Target: a Young's modulus of 152.7 GPa, within 2.0 GPa. Candidates: 9 crystals of space group Amm2 that contain silver. Method: EAM in LAMMPS, one candidate per run.

Earlier calculations give the volume per atom of each candidate:

\begin{tabular}{lr}
\hline
candidate & volume per atom (Å³) \\
\hline
Cu3AgPt2 & 13.3 \\
AgAu2Pd3 & 15.8 \\
Ti3Ag5 & 17.5 \\
AgAu2Pd2Pt & 15.8 \\
AgAu2PdPt2 & 15.8 \\
CuAg6Pt7 & 15.4 \\
Al5Ag3 & 16.7 \\
AgAu2Pt3 & 15.9 \\
Co9Ag & 11.8 \\
\hline
\end{tabular}

This trend holds for crystals of space group Amm2 that contain silver in earlier results: a larger volume per atom mostly means a lower Young's modulus. It guides the next choice.

First, AgAu2Pd3: the Young's modulus is 108.0 GPa. Since the value is too low, we try Cu3AgPt2. Its volume per atom of 13.3 Å³ is smaller. The result is 125.6 GPa. Since this is too low, a crystal with a smaller volume per atom is taken next: Co9Ag, with a volume per atom of 11.8 Å³, which gives 151.3 GPa. The result is close enough to 152.7 GPa, so this is the crystal looked for.